Target: lattice parameter a of LaRu3Ge2 (P6/mmm) at 5.5968 Å ± 0.0010 Å. Variable: share of Ge replaced by Si. Method PBEsol, program GPAW 26.7.0. Runs are available only at 0, 25, 50, 75 and 100 %.

First run at 0 % gives 5.6169 Å. Result of the first run is above the target. That run already sat at the limit of the range, so the search can only move one way. 25 % gives 5.6134 Å. Continue further, to 75 %: 5.6034 Å. The last step helped but did not reach the target, so 100 % is next. It gives 5.5967 Å. That meets the tolerance. No further runs needed.